We look among 12 crystals that contain lutetium for a maximum zone-centre phonon frequency without LO shift of 370.0 cm⁻¹, within 20.0 cm⁻¹. The maximum zone-centre phonon frequency without LO shift is computed for a single candidate at a time, using PET-OMAD-S in UPET.

One property is known from the start: the mean atomic mass. The table lists it for every candidate.

```
candidate	structure	mean atomic mass (u)
Lu2H2C	I-4m2	72.79
Lu2ZnS4	spinel	77.65
LuPd2Sn	Heusler	126.63
LuPd2Si2	I4/mmm	88.80
LuTl3	Cu3Au type	197.03
Rb3Lu2P3	R-3m	87.41
LuTlTe2	R-3m	158.64
LuRh3B	Pm-3m	98.90
LuScInN3	Imm2	62.79
LuCu2Si2	I4/mmm	71.65
LuPtSb	half-Heusler	163.94
Lu3InC	Pm-3m	130.35
```

For crystals that contain lutetium, earlier results point one way. When the mean atomic mass is higher, the maximum zone-centre phonon frequency without LO shift is mostly lower. That helps decide which candidate to try.

Lu2H2C comes first. It gives 1619.5 cm⁻¹. That is too high. So the next crystal should have a higher mean atomic mass. We pick LuTl3, with 197.03 u. It gives 98.2 cm⁻¹. Draw a straight line through the last two points. It reaches the target at a mean atomic mass of roughly 174.83 u. LuPtSb, at 163.94 u, is the closest match left. It gives 147.4 cm⁻¹. That is too low. So the next crystal should have a lower mean atomic mass. We pick Lu3InC, with 130.35 u. It gives 388.2 cm⁻¹. The result is within the tolerance of the target value. This crystal is the answer.